The goal is a density of states near the Fermi level of 0.496 states/eV per atom, within 0.020 states/eV per atom, found among 11 crystals that contain tantalum. The density of states near the Fermi level of each candidate is calculated in turn with PBEsol in GPAW. We have the volume per atom for all candidates from earlier calculations. They are listed here.

| candidate | volume per atom (Å³) |
|---|---|
| TaNb2N3 (P-6m2) | 10.62 |
| Ta2NbN3 (P-62m) | 11.21 |
| TaW2C2 (P6_3/mmc) | 12.30 |
| TaMo3N4 (P2/m) | 9.98 |
| Ba2TaOsO6 (P4/mmm) | 13.19 |
| TiTa2N3 (P-6) | 10.90 |
| TaW4C5 (P-6m2) | 10.48 |
| TaNbSi3C5 (P3m1) | 11.76 |
| Ta2CN (P4/mmm) | 10.73 |
| Zr3TaSi3Ge (Pmm2) | 17.26 |
| TiTaSi2 (Pmm2) | 14.88 |

In earlier results for crystals that contain tantalum, the density of states near the Fermi level was mostly higher where the volume per atom was larger. This helps decide which candidate to try.

The first candidate is TaNb2N3. Its density of states near the Fermi level comes out at 0.093 states/eV per atom. That is too low, so next is a crystal with a larger volume per atom. This is Zr3TaSi3Ge, at 17.26 Å³, and it gives 0.494 states/eV per atom. This is the one. No further candidates are needed.